We look for a crystal among 9 crystals of the Cu3Au type whose Young's modulus is 60.5 GPa, to within 10.0 GPa. Candidates are calculated one by one with PBE in CP2K 2026.2.

We already have the mean nearest-neighbour distance of every candidate from earlier calculations. These values are:

\begin{tabular}{lr}
\hline
candidate & mean nearest-neighbour distance (Å) \\
\hline
NbRu3 & 2.764 \\
Rh3Ru & 2.713 \\
AlNi3 & 2.526 \\
ScIn3 & 3.214 \\
Ru3Sb & 2.805 \\
TiAg3 & 2.945 \\
Co3Mo & 2.539 \\
NbIr3 & 2.770 \\
Pd3Ru & 2.768 \\
\hline
\end{tabular}

Among crystals of the Cu3Au type, a larger mean nearest-neighbour distance has mostly gone with a lower Young's modulus in earlier results. We use this to pick the next candidate.

Starting with Pd3Ru, we obtain 225.5 GPa. The value is too high, which points to a larger mean nearest-neighbour distance. The next choice, TiAg3 at 2.945 Å, yields 55.8 GPa. This crystal is the one the search was for. It took two runs to find it.